### Finding the strain along [0001] under uniaxial stress at which Ga3AlAs4 (P3m1) reaches a given volume per atom

The task is to determine at which strain along [0001] under uniaxial stress the volume per atom of Ga3AlAs4 (P3m1) comes to 23.29 Å³ within 0.02 Å³. Each run is a SevenNet-0+D3(BJ) calculation in SevenNet. The setting cannot be varied freely here, because results can be obtained at 0, +1.2, +2.4 and +3.6 % and at no other values.

The first run, at +1.2 %, gives 23.03 Å³. At this stage the value is too low. It is known that stretching a crystal usually gives it more volume, and so the setting +3.6 % should bring the value closer to the target. The run gives 23.30 Å³. The result is within the tolerance of the target, so we stop here, having made two runs.